At which pressure does the band gap of SnS2 (Fd-3m) reach 2.106 eV, within 0.007 eV? Calculations with B1WC in VASP answer this. Before these calculations, the structures had been relaxed with another method, HSE06. Calculations are available only at the following settings: 0, 1, 2 and 3 GPa.

The search begins at 0 GPa, where the result is 2.198 eV. Since the first run already sat at one end of the range of settings and its value was too high, the remaining candidates all lie on one side of it. Of these, 2 GPa comes next, and it gives 2.111 eV. The result lies within the tolerance, so no further runs are needed.